The search covers 10 crystals that contain aluminium, looking for one with a Debye temperature of 607.6 K, within 20.0 K. Each candidate is calculated separately with SevenNet-0 in SevenNet 0.13.0.

Earlier calculations give the mean nearest-neighbour distance of each candidate, as listed below.

| candidate | mean nearest-neighbour distance (Å) |
|---|---|
| Al3SbAs2 (I-4m2) | 2.5197 |
| TiAl8CoCu2 (P422) | 2.5054 |
| YSc2Al2N5 (R3m) | 2.1929 |
| AlAuTe2 (P3m1) | 2.6629 |
| Al2In3AsP4 (Cm) | 2.4572 |
| K2LiAlF6 (Fm-3m) | 2.0712 |
| BaAl2AuGe (I4mm) | 2.7592 |
| TaNb2Al7Co2 (Cm) | 2.6642 |
| Ti2AlO5 (Cmcm) | 1.8953 |
| Sc7AlN8 (C2/m) | 2.2026 |

A pattern from earlier results for crystals that contain aluminium helps here: those whose mean nearest-neighbour distance is larger mostly have a Debye temperature that is lower. Calculated first, BaAl2AuGe yields a Debye temperature of 185.0 K. That is too low, so the next candidate should have a smaller mean nearest-neighbour distance: YSc2Al2N5, at 2.1929 Å. It gives 614.5 K. That matches the target of 607.6 K within the tolerance, so the search ends with this crystal.